Using VASP 6.6.1 and r2SCAN+D3(BJ), the electron affinity of 10 single layers is calculated one candidate at a time until a value of 2.76 eV within 0.09 eV is found. The calculations were performed on structures relaxed in advance with PBEsol.

Listed below is the band gap of every candidate, as known from earlier calculations.

```
candidate    band gap (eV)
Ge5SnSe8S4             0.4
MgZnCl4                5.4
SiAs                   1.8
GeP                    2.0
CaZnCl4                5.0
Bi2Se3                 1.3
SnPb3I8                2.5
Sn3Se4S2               1.2
Bi2Te3                 1.3
Ge3Sn3Se8S4            0.6
```

The choice is guided by earlier results for single layers, in which a larger band gap mostly came with a smaller electron affinity.

1. The first candidate is Bi2Se3, with a calculated electron affinity of 4.93 eV.
2. As the last value lies above the target, CaZnCl4, with a larger band gap of 5.0 eV, follows. It yields 3.33 eV.
3. A larger band gap is sought because the last value is too high. The candidate MgZnCl4 (5.4 eV) is taken and gives 2.81 eV.

This crystal is therefore the one sought, and the search ends after three runs.